# Thickness of a film with (001) faces and the mean nearest-neighbour distance of Ta (bcc)

The question addressed here is at which thickness of a film with (001) faces the mean nearest-neighbour distance of Ta (bcc) comes to 2.8335 Å, allowing a deviation of 0.0010 Å. Calculations with EAM, run in LAMMPS 22 Jul 2025, are used to answer it. Because runs are possible only at 6.6, 10, 13.3 and 16.6 Å, any setting outside this list lies beyond what the data set can address.

The first run, at 6.6 Å, gives 2.8204 Å. The search began at one end of the settings, where the result turned out too low. Only one direction was left open after that, and the following run, at 13.3 Å, gave 2.8403 Å. The results at 6.6 Å and 13.3 Å bracket the target. The next calculation is therefore done at 10 Å, in between, and yields 2.8332 Å. As this lies within the tolerance of the target, the search ended at this point.